At which thickness of a film with (110) faces does the work function of TiRu (CsCl type) reach 4.57 eV, within 0.01 eV? We answer this with PBE calculations in VASP 6.6.1. In this exercise, calculations are limited to 6.5, 8.7, 10.9 and 13.1 Å.

We start at 10.9 Å and get 4.46 eV. We are below the target. To find out which direction helps, we run at 8.7 Å as well, which gives 4.53 eV. That moved toward the target, but not far enough. The next run is further on, at 6.5 Å, and gives 4.57 eV. This lies within the tolerance of the target, so no further runs are needed.